## Finding a target density of states near the Fermi level among crystals of two elements

Calculations in ABINIT 10.8.3 with RPBE give the density of states near the Fermi level of one candidate at a time. The search covers 12 crystals of two elements. The target is 0.105 states/eV per atom, within 0.020 states/eV per atom. Structure relaxation was done separately, with PBEsol.

Known beforehand is the mean atomic mass of each candidate:

| candidate | structure | mean atomic mass (u) |
|---|---|---|
| TaSi | I-4m2 | 105 |
| Si7C | P3m1 | 26 |
| SiSn | P3m1 | 73 |
| Ge5Sn3 | P3m1 | 90 |
| MoN | NiAs type | 55 |
| MgBi | WC type | 117 |
| Ge5Pb3 | P3m1 | 123 |
| ZrSi2 | Fddd | 49 |
| TaNb | Cmmm | 137 |
| TaW | Cmmm | 182 |
| SnH4 | Cmcm | 25 |
| SiH4 | Cmcm | 6 |

Among crystals of two elements, a higher mean atomic mass mostly goes with a higher density of states near the Fermi level. Earlier results show this. We use it to pick the next candidate.

Candidate one is ZrSi2. Its calculated density of states near the Fermi level is 0.333 states/eV per atom. That is too high. So a crystal with a lower mean atomic mass comes next: Si7C, whose mean atomic mass is 26 u. It gives 0.091 states/eV per atom. The result matches 0.105 states/eV per atom within the tolerance. The search among the crystals stops here.